The aim is to find the pressure at which Hf3Ti3N4 (R32) has a volume per atom of 12.42 Å³, to within 0.04 Å³. Calculations use PET-OMat-S in UPET 0.3.1. Runs are possible only at 0, 4, 8 and 16 GPa.

The first run, at 16 GPa, gives 11.87 Å³.
The last result is too low, and pressure lowers the volume per atom. The next setting is 4 GPa. It yields 12.44 Å³.
The result meets the target of 12.42 Å³ within the tolerance. The search ends after two runs.
An interpolation between runs puts the exact value of 12.42 Å³ at about 4.42 GPa.